Target: a c-axis Drude plasma energy of 6.16 eV for MoP (WC type), within 0.02 eV. Variable: pressure. Method: PBE in VASP. The available settings are limited to 0, 4, 8 and 16 GPa.

Starting at 0 GPa, the calculation gives 5.93 eV.

The first run used the setting at one end of the range, and its value came out too low. That leaves only the settings on one side, so 4 GPa is tried next. It gives 6.06 eV.

By a linear estimate the target lies at about 7.1 GPa. The next run is at the nearest available setting, 8 GPa: 6.17 eV.

This meets the target of 6.16 eV within tolerance, so no further runs are needed.

Runs, in order of execution:

| pressure (GPa) | c-axis Drude plasma energy (eV) |
|---|---|
| 0 | 5.93 |
| 4 | 6.06 |
| 8 | 6.17 |